### Finding a target work function among films with (110) faces that contain selenium

We looked for a crystal among 10 films with (110) faces that contain selenium whose work function is 2.62 eV, within 0.05 eV, calculating one candidate at a time using PBEsol in the unnamed plane-wave code.

Earlier calculations give the following values of mean nearest-neighbour distance for the candidates.

| candidate | crystal structure | film | mean nearest-neighbour distance (Å) |
|---|---|---|---|
| Cu4SeO(110) | P-43m | 9.9 Å | 1.97 |
| Hf2SeO3(110) | – | 11 Å, Se at the surface | 2.13 |
| Pd4As4Se3S(110) | – | 9 Å, S at the surface | 2.39 |
| CdSe(110) | rock salt | 9.9 Å | 2.73 |
| Cd2TeSe(110) | – | 8 Å, Te at the surface | 2.78 |
| V4SeO7(110) | – | 13 Å, Se at the surface | 1.91 |
| Ge3Se5S(110) | – | 7 Å, S at the surface | 2.38 |
| GeSe2(110) | Pa-3 | 7.2 Å | 2.43 |
| LaSe(110) | rock salt | 4.3 Å | 2.88 |
| TaNbSe8(110) | P422 | 16.7 Å | 2.50 |

Among films with (110) faces that contain selenium, a larger mean nearest-neighbour distance has mostly gone with a smaller work function in earlier results, and the search uses this.

Starting with Hf2SeO3(110), the calculated work function is 3.88 eV. Above the target, so the search turns to a larger mean nearest-neighbour distance. For CdSe(110), with a mean nearest-neighbour distance of 2.73 Å, the result is 4.92 eV. The result for CdSe(110) moved away from the target, against the rule of thumb, so the mean nearest-neighbour distance is not all that matters. The search continues. Since the value is too high, the next candidate should have a larger mean nearest-neighbour distance. That is LaSe(110), at 2.88 Å, and it yields 2.63 eV. This crystal is the one we were looking for, so the search stops here.